This search asks which share of Si replaced by C gives Si (diamond) a Poisson's ratio of 0.23, to within 0.01. Each step is a PBEsol calculation in VASP. We can compute the crystal only at 0, 62.5, 87.5 and 100 %.

We start at 87.5 % and obtain 0.13.
That is too low, and one run does not show which way to go, so we try 62.5 %. It gives 0.16.
A straight line through the last two runs reaches the target at about 4 %. The nearest available setting is 0 %, and it gives 0.23.
That is within the tolerance, so the search stops here.

Here are all the runs, in the order they were made.

| share replaced (%) | Poisson's ratio |
|---|---|
| 87.5 | 0.13 |
| 62.5 | 0.16 |
| 0 | 0.23 |